At which pressure does the mean nearest-neighbour distance of SrMgH4 (Cmc2_1) reach 1.953 Å, within 0.003 Å? Calculations with PBE in SIESTA answer this. Runs are available only at 0, 2, 4 and 6 GPa.

A first calculation at 0 GPa yields 2.018 Å. 2 GPa is run next, because the value is too high and pressure usually brings the atoms closer together. It gives 1.991 Å. A linear estimate from the last two runs puts the target at about 4.8 GPa, so we run the closest setting, 4 GPa, and get 1.969 Å. From a straight line through the last two runs, the estimate is 5.5 GPa. The run at 6 GPa, nearest to it, gives 1.952 Å. This lies close enough to the target of 1.953 Å, and the search is complete after four runs.